Biaxial strain in the (001) plane required for a target volume per atom in SiGe2 (C2/m)

Task: find the biaxial strain in the (001) plane at which the volume per atom of SiGe2 (C2/m) reaches 22.075 Å³, within 0.020 Å³. Calculations with PBEsol in GPAW answer this. The available settings are limited to -0.5, 0, +0.5 and +1 %. No other values can be run.

The search begins at 0 %, with a result of 21.930 Å³. The current value is too low, and stretching a crystal usually gives it more volume. The search therefore moves to +0.5 %. The result there is 22.080 Å³. That meets the target within the tolerance. The search stops here after two runs.